11 gold-doped crystals that contain copper. Looking for a substitution energy of -0.770 eV (within 0.070 eV). One calculation per candidate, PBEsol in VASP.

Earlier calculations give the distance to the site's neighbours of each candidate. They are listed below.

```
candidate	crystal structure	defect	mean distance to neighbours (Å)
Al2CuPt	P4mm	Au-doped, cell of 32 atoms	2.7383
LaCu4Pd	R3m	Au-doped, cell of 24 atoms	2.8139
Cu	hcp	Au-doped, cell of 36 atoms	2.5877
NiCuSi	half-Heusler	Au-doped, cell of 24 atoms	2.4230
InCu2Ag3	P-6m2	Au-doped, cell of 24 atoms	2.8826
MgAl2Cu	Cmcm	Au-doped, cell of 32 atoms	2.6671
CoCuBC	Amm2	Au-doped, cell of 32 atoms	2.4871
Zr2Cu	I4/mmm	Au-doped, cell of 27 atoms	2.9802
NiCu6Pt	P4/mmm	Au-doped, cell of 32 atoms	2.6068
Cu2HgSnS4	I-42m	Au-doped, cell of 32 atoms	2.4550
AlCu	NiAs type	Au-doped, cell of 36 atoms	2.7239
```

Among gold-doped crystals that contain copper, earlier results link a larger distance to the site's neighbours to a lower substitution energy in most cases. The choice follows this.

Run 1 is Au-doped NiCuSi. Its substitution energy comes out at 0.340 eV.

Too high. Next comes Au-doped MgAl2Cu, whose distance to the site's neighbours is larger at 2.6671 Å. Its result is -0.794 eV.

Au-doped MgAl2Cu meets the target with -0.794 eV. Done after two runs.